GPAW calculations with r2SCAN guide the search. The target is a band gap of 2.79 eV for BiVO4 (I4_1/amd), within 0.02 eV. We vary the biaxial strain in the (001) plane. Only a fixed set of settings is available: -2.4, -1.2, 0, +1.2 and +2.4 %.

At +2.4 % the calculation gives 3.01 eV.

The first run used a setting at one end of the range and gave a value that is too high. Only settings on one side remain. The next run therefore uses 0 %, which gives 2.79 eV. We are within the tolerance now, and the search stops after two runs.